Determination of the pressure at which Sr3HfTi2O9 (P4/mmm) reaches a target band gap

Target: band gap of Sr3HfTi2O9 (P4/mmm) equal to 2.33 eV, tolerance 0.01 eV. Variable: pressure. Method: r2SCAN. Program: the unnamed code. Runs are available only at the following settings: 0, 4, 8, 12 and 16 GPa.

The first run is made at 0 GPa and gives 2.24 eV. The initial run, at the outermost available setting, gave a value that is too low. One side of the range is left. 4 GPa is tried next and yields 2.30 eV. Direction correct, step insufficient. Next run at 8 GPa: 2.35 eV. No available setting meets the tolerance. The target of 2.33 eV falls between the results for 4 GPa and 8 GPa, which are adjacent settings. Closest result: 2.35 eV, with 8 GPa. A straight line between the two results gives the target at approximately 6.4 GPa.

The table records each run in the sequence in which it was performed.

| pressure (GPa) | band gap (eV) |
|---|---|
| 0 | 2.24 |
| 4 | 2.30 |
| 8 | 2.35 |